Looking for a band gap of 2.158 eV within 0.090 eV among 11 sheets that contain gallium, calculating one candidate at a time with r2SCAN+D3(BJ) in the unnamed code.

From earlier calculations we already know the mean nearest-neighbour distance for every candidate. Here they are:

| candidate | form | mean nearest-neighbour distance (Å) |
|---|---|---|
| Ga3In3TeSe5 | 2 layers | 2.52 |
| Ga2AsI | single layer | 2.53 |
| GaIn2Se3 | 2 layers | 2.51 |
| Ga4SeS5 | single layer | 2.25 |
| GaInS2 | single layer | 2.43 |
| Ga3In3Te4Se2 | 2 layers | 2.61 |
| Ga3InSe4 | single layer | 2.47 |
| GaInSe2 | 3 layers | 2.51 |
| Ga4Se3S | 2 layers | 2.41 |
| Ga2SnI6 | 2 layers | 2.63 |
| GaBiTe3 | single layer | 2.91 |

In earlier results for sheets that contain gallium, those with a larger mean nearest-neighbour distance mostly showed a smaller band gap. So we lean on the mean nearest-neighbour distance when choosing.

Run 1 is GaIn2Se3, and the band gap comes out as 1.647 eV. Below target. Next is Ga4Se3S, with a smaller mean nearest-neighbour distance (2.41 Å). Result: 2.097 eV. So this crystal is the one the search was after. Done after two runs.